The biaxial strain in the (10-10) plane at which the mean nearest-neighbour distance of ZnCd2Hg3Te6 (P3m1) reaches 2.7598 Å, within 0.0009 Å, is determined from calculations with Stillinger-Weber in LAMMPS. The set of settings for which runs are possible is limited to 0, +1.2, +2.4 and +3.6 %.

The first calculation, at +2.4 %, gives 2.7656 Å. The last value was found to be too high. This points to the side of +1.2 %, because stretching a crystal usually moves its atoms apart, and a value of 2.7592 Å was obtained with that setting. Since the deviation from 2.7598 Å is within the tolerance, this setting was accepted and the search was terminated after two runs.